### A target density among crystals of space group Pnma that contain silicon

For a set of 14 crystals of space group Pnma that contain silicon, the task is to find one with a density of 6.024 g/cm³, within 0.400 g/cm³. Candidates are calculated one by one with LDA in VASP 6.6.1. The mean atomic mass is already known for each candidate and is listed in the table below.

\begin{tabular}{lr}
\hline
candidate & mean atomic mass (u) \\
\hline
ScCoSi & 44.0 \\
PdSi & 67.3 \\
CaSiO3 & 23.2 \\
ZrPtSi & 104.8 \\
CoSi & 43.5 \\
Ba2Si & 100.9 \\
PtSi & 111.6 \\
IrSi & 110.2 \\
Ca2Si & 36.1 \\
HfSi & 103.3 \\
TiPtSi & 90.3 \\
NiSi & 43.4 \\
Sr2Si & 67.8 \\
ZrSi & 59.7 \\
\hline
\end{tabular}

Earlier results for crystals of space group Pnma that contain silicon show that those with a higher mean atomic mass mostly have a higher density. This was used to guide the choice of the next candidate.

The first candidate is ZrPtSi, and its density comes out as 10.974 g/cm³. Too high, so a crystal with a lower mean atomic mass is tried: ZrSi, at 59.7 u, which gives 5.812 g/cm³. This crystal meets the target within the tolerance, which ended the search after two runs.